The question is which pressure brings the volume per atom of Co2Sn3Pb (Fmm2) to 16.92 Å³, within 0.05 Å³. Runs with HISS+SOC in the unnamed plane-wave code are used to find it. Runs could be carried out at 0, 2, 4, 6 and 8 GPa and at no other setting.

The initial setting is 6 GPa. It gives 17.12 Å³. The last result was too high. The correction follows from the fact that pressure lowers the volume per atom. The next run was made at 8 GPa. This gave 16.90 Å³. With 16.90 Å³ at 8 GPa, the target is reached. This took two runs.